The search determines the biaxial strain in the (100) plane at which the density of CuAgHgI4 (P222) reaches 5.45 g/cm³ to within 0.01 g/cm³, using SevenNet-l3i5 calculations in SevenNet 0.13.0. Values exist only at 0, +0.8, +1.6 and +2.4 %, with no intermediate settings.

At 0 % the result is 5.52 g/cm³. It is known that stretching a crystal usually lowers its density. As the value obtained so far is too high, +1.6 % is chosen next and yields 5.45 g/cm³. This is within the tolerance of the target, and the search ends.